**FeC5O5 (C2/c): finding the pressure that gives the wanted minimum direct gap**

This search looks for the pressure giving FeC5O5 (C2/c) a minimum direct gap of 3.491 eV, with a tolerance of 0.007 eV. Each run is an HLE17 calculation in VASP. The geometries used here come from an earlier relaxation with r2SCAN+D3(BJ). For reference, the available settings are 0, 1.5, 3 and 6 GPa, and no others.

We begin at 0 GPa, which gives 3.587 eV. Value too high on the first run, at the limit of the range. With only one side left to try, 1.5 GPa is the obvious next step. It returns 3.525 eV.

The last two runs, joined by a straight line, point to roughly 2.3 GPa. Running at 3 GPa, the nearest available, gives 3.489 eV. That is near enough to 3.491 eV. Search finished after three runs.